Target band gap within a set of crystals of space group P-1

This report tracks a search among 12 crystals of space group P-1 for a band gap of 3.924 eV within 0.200 eV, using PBE+D3(BJ) in VASP 6.6.1, one candidate per run. Earlier calculations have already provided the mean nearest-neighbour distance of every candidate:

| candidate | mean nearest-neighbour distance (Å) |
|---|---|
| Sb4Te5Se | 3.002 |
| IO3 | 1.868 |
| Sb8Te10SeS | 2.987 |
| NaBH8O7 | 1.153 |
| As2Se3S11 | 2.196 |
| Cd3Br2Cl4 | 2.680 |
| LiAgAu2Br8 | 2.526 |
| Mg2ZnCdCl8 | 2.505 |
| GeSnSe4 | 2.616 |
| V2O5 | 1.680 |
| Re3Se4Cl | 2.483 |
| AgSbCl4 | 2.548 |

For crystals of space group P-1, earlier results link a larger mean nearest-neighbour distance mostly to a smaller band gap. The next candidate is chosen accordingly. We start with Re3Se4Cl. Its band gap comes out as 0.950 eV. Too low. We move to a smaller mean nearest-neighbour distance and take V2O5 (1.680 Å), which gives 1.811 eV. The value falls short, so we choose a smaller mean nearest-neighbour distance. NaBH8O7, with 1.153 Å, gives 3.984 eV. This is the crystal that was looked for, and the search ends.